Goal: find the strain along [100] under uniaxial stress that gives HfTiO4 (P2_1) a uniaxial stress of 1.88 GPa, to within 0.20 GPa. Each run is a PBE calculation in VASP. Calculations exist for -1, -0.5, +0.5 and +1 % and for no other settings.

The first run, at +1 %, gives 2.32 GPa.

Because more stretching needs more tensile stress, a result that is too high calls for a move toward +0.5 %. That run gives 1.16 GPa.

No setting meets the target. +0.5 % and +1 % are neighbours, and the target of 1.88 GPa lies between their results. Neither is within the tolerance. The closest is +1 %, with 2.32 GPa. A straight line between the two reaches 1.88 GPa at about +0.81 %.